We seek the pressure at which H5SeC9ClO (P-1) attains a band gap of 1.206 eV, within 0.010 eV, using r2SCAN+rVV10 calculations in VASP 6.6.1. Structural relaxation had been carried out in advance with r2SCAN+D3(BJ). Calculations are, however, available only at 0, 1, 2 and 4 GPa, so the answer must be drawn from these settings alone.

A first calculation at 0 GPa produces 1.283 eV.

1 GPa is taken next, because the first run, made at the outermost setting, returned a value that was too high and so left only one direction open. The value at 1 GPa is 1.206 eV.

With the target met to within the tolerance, nothing further is required.